# Searching crystals that contain carbon for a chosen maximum zone-centre phonon frequency without LO shift

Let's find which of 12 crystals that contain carbon reaches a maximum zone-centre phonon frequency without LO shift of 2336.97 cm⁻¹, within 20.00 cm⁻¹. The maximum zone-centre phonon frequency without LO shift of each candidate comes from rev-vdW-DF2 in CP2K 2026.2, one at a time. The table gives the mean atomic mass for each candidate, which we have already.

```
candidate	structure	mean atomic mass (u)
NbC	P6_3/mmc	52
CO2	Pnma	15
SiSnC2	P-6m2	43
PbC3	P-4m2	61
HfTiC2	R3m	63
Y3PbC	Pm-3m	97
TiAlC2	P4/mmm	25
GePbC2	P3m1	76
HfC	rock salt	95
Al2TeC	R3m	48
Ta2C	CdI2 type	125
Si3Sn4C	Pm	71
```

So for crystals that contain carbon, the earlier results suggest a rule: when the mean atomic mass is higher, the maximum zone-centre phonon frequency without LO shift is mostly lower. We use that to pick candidates.

First we calculate NbC. The result is 660.13 cm⁻¹. The result is below the target, so we pick a crystal with a lower mean atomic mass, namely CO2 at 15 u, and get 2330.71 cm⁻¹. Since the result is within the tolerance of the target value, this is the crystal we wanted.